The question for this entry: which of 9 crystals of space group P-3m1 has an effective electron mass of 0.27 mₑ, within 0.03 mₑ? We calculate the effective electron mass with GLLB-SC in GPAW 26.7.0, one candidate at a time. The atomic positions and cell shapes used here were obtained earlier with r2SCAN. Earlier calculations give the band gap for each candidate, as listed below.

| candidate | band gap (eV) |
|---|---|
| Ti2CN4 | 2.0 |
| Zr2CN4 | 3.8 |
| BaSrCd4As4 | 0.7 |
| Ba3MgNb2O9 | 5.2 |
| SrCa2P2 | 3.4 |
| Hf2CN4 | 4.2 |
| K2PtC2 | 2.5 |
| Ca2AsF | 1.7 |
| Sr3SeS2 | 4.7 |

Earlier results for crystals of space group P-3m1 show that those with a larger band gap mostly have a larger effective electron mass. We use this to guide the choice among the candidates. First up is Hf2CN4, with a result of 0.94 mₑ. The result is above the target. We move to a smaller band gap and pick Ca2AsF (1.7 eV), which gives 0.34 mₑ. To bring the value down we choose a smaller band gap: BaSrCd4As4 has 0.7 eV and gives 0.08 mₑ. This search ended without a match. Going by the results so far and the rule that guided the search, the crystal we want should have a band gap between 0.7 eV and 1.7 eV, but none of the candidates we have not yet tried falls in that range. The closest we came was Ca2AsF, at 0.34 mₑ.